Which of the single layers reaches the wanted band gap?

We calculate the band gap of 12 single layers one by one with LAK in VASP until one reaches 2.628 eV within 0.070 eV.

The candidates and their mean nearest-neighbour distances, known from earlier calculations, appear in the table.

| candidate | mean nearest-neighbour distance (Å) |
|---|---|
| AlTe | 2.6311 |
| HfO2 | 2.0997 |
| InSbTe2S | 2.8959 |
| PbSe | 2.8311 |
| PbO | 2.3530 |
| BiSbTe2Se | 3.0727 |
| ZrSeS | 2.6326 |
| Sn2SeS3 | 2.6067 |
| GaTe | 2.6185 |
| Bi2Se3 | 2.9438 |
| InTe | 2.8873 |
| W3MoTe8 | 2.7458 |

For single layers, earlier results show that the band gap mostly falls as the mean nearest-neighbour distance rises, with a larger mean nearest-neighbour distance giving a smaller band gap. This steers the search.

1. We start with BiSbTe2Se, which gives 1.025 eV.
2. The result is too low, so we move to a crystal with a smaller mean nearest-neighbour distance: GaTe, with 2.6185 Å. It gives 1.727 eV.
3. A linear estimate from the last two results suggests a mean nearest-neighbour distance of roughly 2.0355 Å. The closest remaining candidate is HfO2, with 2.0997 Å, whose calculation yielded 5.585 eV.
4. By linear estimate from the last two results, the target lies near a mean nearest-neighbour distance of 2.4973 Å. The closest remaining candidate, Sn2SeS3 at 2.6067 Å, gives 1.742 eV.
5. The linear estimate through the last two points is a mean nearest-neighbour distance of 2.4898 Å. The nearest candidate still open is PbO, with 2.3530 Å. The result is 2.893 eV.

The search ends without a match. The results so far and the rule that guides the search place the wanted crystal at a mean nearest-neighbour distance between 2.3530 Å and 2.6067 Å, but none of the untried candidates falls in that range. The closest result is that of PbO, at 2.893 eV.